**Finding the pressure that sets the maximum zone-centre phonon frequency without LO shift of NiSi2 (fluorite)**

We wish to know the pressure at which the maximum zone-centre phonon frequency without LO shift of NiSi2 (fluorite) comes to 333 cm⁻¹, give or take 3 cm⁻¹. Calculations with PET-OMAD-S, carried out in UPET 0.3.1, will settle the question. Runs are available at 0, 4, 8, 12 and 16 GPa only, so the answer must be sought among these settings.

We begin at 0 GPa and obtain 316 cm⁻¹. With the first run made at a limit of the range and its value too low, settings on only one side are left for consideration. 4 GPa is selected next. The result is 333 cm⁻¹. This meets the target of 333 cm⁻¹ within the tolerance, and the search ends after two runs.